**Finding the right biaxial strain in the (11-20) plane for a chosen minimum direct gap in ZnTe (wurtzite)**

We look for the biaxial strain in the (11-20) plane that gives ZnTe (wurtzite) a minimum direct gap of 1.892 eV, within 0.020 eV. Each run is an HSE06 calculation in the unnamed code. Runs were possible at a fixed set of settings only. These were 0, +1, +2 and +3 %.

We start at +1 %. The result is 2.050 eV.

That is too high. One run does not show which way to go, so we try +3 %. It gives 1.758 eV.

A linear estimate puts the target at roughly +2.1 %. We try +2 %, the nearest setting, and get 1.905 eV.

This is close enough to the target of 1.892 eV. The search stops after three runs.

Below is a list of every run, from first to last.

| strain (%) | minimum direct gap (eV) |
|---|---|
| 1 | 2.050 |
| 3 | 1.758 |
| 2 | 1.905 |